### Share of Ni replaced by Co needed for a chosen density in Ni3PtGe4 (Pm)

Which share of Ni replaced by Co brings the density of Ni3PtGe4 (Pm) to 9.737 g/cm³ within 0.010 g/cm³? Runs with PBEsol in CP2K answer this. The search is limited to 0, 33.3, 66.7 and 100 %. Runs at other settings are not possible.

We start at 66.7 %. The result is 9.793 g/cm³. The value is too high, but the direction is not yet known. A second run at 100 % gives 9.866 g/cm³.

The linear estimate is about 41 %. We use 33.3 %, the nearest setting, and obtain 9.742 g/cm³. The result meets the tolerance. We stop here.